Here's the question. At what strain along [001] under uniaxial stress does the uniaxial stress of CoNi2PtSi4 (Pm) reach 2.1 GPa, within 0.4 GPa? We answer it with PBEsol calculations in VASP. The choices are -2, -1, +1 and +2 %. Those are the only settings we can run.

The first run is at −2 %, and it gives −3.6 GPa.

Right now we are too low. Here is the physics: more stretching needs more tensile stress. That points to +1 %. The result is 1.9 GPa.

That is within the tolerance. We stop here.